Adjusting biaxial strain in the (0001) plane to reach a target volume per atom in HfS2 (CdI2 type)

Target for this search: a volume per atom of 19.867 Å³ for HfS2 (CdI2 type), within 0.100 Å³, set by choosing the biaxial strain in the (0001) plane. The runs are done with LDA in Quantum ESPRESSO. At present, the calculations can be carried out at -3, -1.5, 0, +1.5 and +3 % only.

Starting at 0 %, the calculation gives 20.856 Å³.
Our value at this stage is too high, and stretching a crystal usually gives it more volume. The next setting is therefore -3 %, with a result of 19.817 Å³.
With this result inside the tolerance, no further runs are needed.